Matching a target formation energy within crystals of space group Pnma

Which of these 11 crystals of space group Pnma has a formation energy of -0.804 eV/atom, within 0.100 eV/atom? I calculate the formation energy one candidate at a time, with SevenNet-0 in SevenNet. Known mean nearest-neighbour distances of the candidates, from earlier calculations:

| candidate | mean nearest-neighbour distance (Å) |
|---|---|
| MgGeO3 | 1.9486 |
| In2SiO5 | 1.8063 |
| AlHO2 | 1.3818 |
| AlPd2 | 2.5755 |
| RhGe | 2.4981 |
| Ga2SiO5 | 1.7197 |
| Al2SiO5 | 1.6913 |
| NiSi | 2.2872 |
| LaLuO3 | 2.2429 |
| IrSi | 2.4040 |
| CoSi | 2.3096 |

Among crystals of space group Pnma, a larger mean nearest-neighbour distance has mostly gone with a higher formation energy in earlier results. This guides my choice.

I start with Ga2SiO5. Its formation energy comes out at -2.222 eV/atom. Below target. The next choice is LaLuO3, with a larger mean nearest-neighbour distance of 2.2429 Å, giving -3.605 eV/atom. Against expectation, LaLuO3 ends up further from the target. Other things besides the mean nearest-neighbour distance matter. I carry on. Since the value lies below the target, AlPd2 is chosen next for its larger mean nearest-neighbour distance of 2.5755 Å. It yields -0.831 eV/atom. That is the crystal sought. I needed three runs to find it.